Finding the share of Au replaced by Ag that gives AuSn (NiAs type) a chosen lattice parameter c

This section looks for the share of Au replaced by Ag that gives AuSn (NiAs type) a lattice parameter c of 5.526 Å, allowing a tolerance of 0.001 Å. The calculations were carried out with PBEsol in VASP 6.6.1. Because the available runs cover just 0, 37.5, 50, 75 and 100 %, the question can only be answered to the resolution of these settings.

The first run, at 37.5 %, gives 5.532 Å.

This is too high. One result is not enough to tell which way to move, so a second run was done at 50 %, and it gives 5.526 Å.

This is within the tolerance, so the search ended here.